I want to find the shear strain between [11-20] and [0001] at which ScB2 (P6/mmm) has a mean nearest-neighbour distance of 2.049 Å, within 0.001 Å. For this, I run r2SCAN calculations in the unnamed plane-wave code. My calculations are restricted to the settings 0, +1.5, +3 and +4.5 %, so I cannot evaluate any value in between.

At 0 %, the first calculation yields 2.053 Å.

I began at the extreme setting of the range. That result was above the target, which leaves only the settings on one side. With +1.5 % I get 2.047 Å. I stop here with no setting inside the tolerance. The results for the adjacent settings 0 % and +1.5 % lie on either side of 2.049 Å. Of these, +1.5 % comes closer, at 2.047 Å. Interpolating linearly between them, I would expect the target at about +1.0 %.